Of 11 crystals that contain aluminium, which reaches a minimum direct gap of 5.6 eV (tolerance 0.2 eV)? Each candidate is calculated in turn with HSE06@PBE in GPAW 26.7.0. Before these calculations, each structure was relaxed with LDA. The table gives the known mean atomic mass of each candidate.

| candidate | structure | mean atomic mass (u) |
|---|---|---|
| Al2InSb3 | I-4m2 | 89.01 |
| LaYAl2O6 | P-3m1 | 37.78 |
| Al3BN4 | P3m1 | 18.47 |
| GaAlSb2 | P3m1 | 85.06 |
| Al5As4P | I-4 | 46.56 |
| AlInO3 | P6_3/mmc | 37.96 |
| AlGa6InAs8 | I-42m | 72.47 |
| AlGaIn2As2P2 | Pmm2 | 67.27 |
| LuAlGa2S6 | R3 | 53.38 |
| Al2O3 | R-3 | 20.39 |
| Al6As5P | P3m1 | 47.29 |

Among crystals that contain aluminium, those with a higher mean atomic mass have mostly had a smaller minimum direct gap in earlier results. The choice follows this trend.

For Al6As5P, calculated first, the result is 2.9 eV.

Since the value is below the target, Al3BN4 follows, with its lower mean atomic mass of 18.47 u. It gives 5.9 eV.

Straight-line estimate: mean atomic mass 21.35 u. Next: Al2O3, at 20.39 u. Result 8.0 eV.

Contrary to the expected trend, Al2O3 ends up further from the target. The mean atomic mass does not account for everything. Since the value is above the target, Al5As4P follows, with its higher mean atomic mass of 46.56 u. It gives 2.6 eV.

From a linear estimate the target lies at a mean atomic mass of about 32.02 u. LaYAl2O6, with 37.78 u, comes nearest of those left and gives 5.6 eV.

This crystal is the one sought. Search complete.